Question: what biaxial strain in the (110) plane gives FeCo2Pd (P4mm) a density of 9.279 g/cm³, within 0.010 g/cm³? The runs below use PET-OMat-S as implemented in UPET 0.3.1. The settings I can compute are limited to 0, +1.2, +2.4 and +3.6 %.

Starting at 0 %, I get 9.431 g/cm³.

So far the result is too high. Because stretching a crystal usually lowers its density, the next run used +1.2 %. It gives 9.348 g/cm³.

Fitting a straight line to the last two runs, I expect the target near +2.2 %. The run at +2.4 %, the nearest option, gives 9.274 g/cm³.

This result lies within the tolerance of the target, and I stop after three runs.